This search seeks the pressure for which the lattice parameter c of TaVO5 (I4mm) equals 9.1198 Å within 0.0400 Å. All runs are rev-vdW-DF2 calculations in CP2K. Only the settings 0, 4, 8 and 12 GPa are available for calculation.

The search starts at 4 GPa, which gives 8.9203 Å.

The search has so far given a value that is too low. We used the fact that pressure usually shortens the lattice parameters to choose the next setting. That setting is 0 GPa. The result is 9.1135 Å. This is within the tolerance. The search is complete.